Finding the biaxial strain in the (001) plane that gives SiGeSn2O8 (Imm2) a target band gap

At which biaxial strain in the (001) plane does the band gap of SiGeSn2O8 (Imm2) reach 1.54 eV, within 0.01 eV? We answer this with PBE calculations in VASP. Runs are possible only at -3.6, -2.4, -1.2 and 0 %.

At 0 %, the first run gives 1.38 eV.

The starting setting was at the edge of the range, and its value is too low. So the search can only move one way. Next is −2.4 %, with a result of 1.54 eV.

This is within the tolerance, so the search ends.